## Pressure as a means of setting the minimum direct gap of CaAl2SnO6 (R32)

The aim is to find the pressure at which CaAl2SnO6 (R32) has a minimum direct gap of 1.35 eV, to within 0.01 eV. Calculations were carried out with vdW-DF-cx in VASP. The geometries were taken from an earlier relaxation performed with r2SCAN. Calculations are available only at 0, 5, 10 and 15 GPa.

The first run, at 0 GPa, gives 1.22 eV.

With the first run at the outermost setting and its value too low, only settings on the opposite side are left to consider. The next run, at 5 GPa, gives 1.28 eV.

According to a straight line through the last two values, the target should be met at roughly 10.8 GPa. The run at 10 GPa, the nearest setting available, gives 1.35 eV.

This result is close enough to the target, within the stated tolerance, and the search ends at this point.